The aim of this part of the work was to locate the strain along [010] under uniaxial stress for which the mean nearest-neighbour distance of Al2Ga4As3P3 (P1) equals 2.374 Å within a tolerance of 0.001 Å. The calculations were carried out with PBEsol in the unnamed plane-wave code. Since runs are possible only at -3, -2, -1 and 0 %, the answer is restricted to these values.

We began at 0 %, where the calculation yields 2.383 Å. It is known that stretching a crystal usually moves its atoms apart. As the current result was too high, this pointed to −1 % as the next setting, and the run there gave 2.378 Å. A straight line through the last two results reaches the target at about −1.8 %. The nearest available setting is −2 %, which gives 2.374 Å. The result is thus within the tolerance, and the search concluded after three runs in total.